We seek, among 14 crystals that contain oxygen, a crystal with a mean nearest-neighbour distance of 2.015 Å to within 0.020 Å. Each candidate is calculated in turn with SevenNet-l3i5, using SevenNet. The mean atomic mass is already known for every candidate and is listed in the table below.

| candidate | mean atomic mass (u) |
|---|---|
| ZrHfCO (P3m1) | 74.4 |
| Y2ScNbO7 (Cm) | 38.9 |
| BaSrHfSnO6 (F-43m) | 61.8 |
| NaScHf2O6 (I-42m) | 52.1 |
| SrGa2Ge2O8 (P-3) | 38.5 |
| Rb2TaNbO6 (Pmm2) | 54.1 |
| NaCuRe2O8 (I-4) | 48.9 |
| GaInO2 (Cmmm) | 54.1 |
| LaYAl2O6 (P4/mmm) | 37.8 |
| In2CdGeO6 (P-6m2) | 51.1 |
| LaGdCuO4 (I4mm) | 60.5 |
| Y2VGaO7 (Cm) | 37.3 |
| LiSiBO4 (I-4) | 15.7 |
| Ba2MgTeO6 (Fm-3m) | 52.3 |

For crystals that contain oxygen, earlier results suggest a simple guide: a higher mean atomic mass usually comes with a larger mean nearest-neighbour distance. The choice of candidates follows this rule.

We begin with LaGdCuO4, for which the calculation gives 2.171 Å. This is too high, so a crystal with a lower mean atomic mass comes next: NaCuRe2O8, whose mean atomic mass is 48.9 u. It gives 1.826 Å. This is too low, so a crystal with a higher mean atomic mass comes next: Rb2TaNbO6, whose mean atomic mass is 54.1 u. It gives 2.111 Å. A straight line through the last two results puts the target at a mean atomic mass of about 52.3 u. Of the candidates left, Ba2MgTeO6 comes nearest, with 52.3 u, and it gives 2.174 Å. The result for Ba2MgTeO6 departs from the target, against the rule of thumb, which makes clear that the mean atomic mass is not all that counts. The search proceeds nonetheless. To bring the result down, a crystal with a lower mean atomic mass is chosen, namely In2CdGeO6 at 51.1 u, and it yields 2.016 Å. This meets the target 2.015 Å within the tolerance, and the search among the crystals concludes after five runs.